## Locating a crystal with a specified Young's modulus among crystals of space group Pmm2

Calculations with PET-OMat-S in UPET were made, one candidate at a time, to find which of 11 crystals of space group Pmm2 reached a Young's modulus of 206.52 GPa, within 6.00 GPa.

Earlier calculations had provided the volume per atom for every candidate. These values are given in the following table.

| candidate | volume per atom (Å³) |
|---|---|
| TaNb3P4 | 16.137 |
| MgCuSeS | 22.042 |
| AlGaInSbAs2 | 27.724 |
| Si3GeC2 | 13.392 |
| InCu6Bi | 15.300 |
| Cu3TeSe | 18.335 |
| AlIn5As4P2 | 27.399 |
| In2B2SbAs2P | 21.367 |
| Nb2V3Mo3 | 15.519 |
| ZnRuB4 | 9.237 |
| MnFeNiPd | 13.076 |

For crystals of space group Pmm2, a larger volume per atom had mostly coincided with a lower Young's modulus in earlier results, so candidates were selected with this in mind.

The calculation for AlGaInSbAs2, the first candidate, gave 73.17 GPa. The result was too low. A candidate with a smaller volume per atom was therefore chosen, Cu3TeSe at 18.335 Å³, and it gave 57.46 GPa. For Cu3TeSe the result went the wrong way, which showed that the volume per atom alone did not determine the outcome. The search was nevertheless continued. As the result lay below the target, ZnRuB4 was taken next for its smaller volume per atom of 9.237 Å³, and it gave 207.36 GPa. This crystal met the target within the tolerance, which concluded the search after three runs.